Which of 15 crystals that contain niobium has a mean nearest-neighbour distance of 1.9319 Å, within 0.0300 Å? The candidates were calculated one at a time with PET-MAD-S 1.6 in UPET 0.3.1 to answer this.

For every candidate, the table below gives the mean atomic mass, which was known beforehand.

| candidate | structure | mean atomic mass (u) |
|---|---|---|
| TiTa2NbN4 | R3m | 69.8 |
| TiNbSi3Ge | C2 | 49.6 |
| Ta2Nb3As5 | C2/m | 101.5 |
| TaNb2P3 | I4/mmm | 76.6 |
| TaNbW2 | C2/m | 160.4 |
| Nb4CN2 | I4/mmm | 58.8 |
| TaNbP4 | Cm | 66.3 |
| Nb2N | CdI2 type | 66.6 |
| ZrHf3NbC3N2 | Imm2 | 78.4 |
| Nb2W | Fmmm | 123.2 |
| NbMoSi3C5 | Cm | 33.3 |
| Ta3NbAs3P | C2 | 111.4 |
| NbP | rock salt | 61.9 |
| TaNbSb2O10 | Pm | 48.4 |
| Nb2O5 | Pbam | 38.0 |

Since earlier results for crystals that contain niobium mostly pair a higher mean atomic mass with a larger mean nearest-neighbour distance, candidates were chosen with this in mind.

The first candidate is Nb2O5, whose mean nearest-neighbour distance comes out as 1.8465 Å. Being too low, the result leads to TaNbSb2O10, a candidate with a higher mean atomic mass of 48.4 u. Its calculation gives 1.9263 Å. This crystal meets the target within the tolerance and ends the search.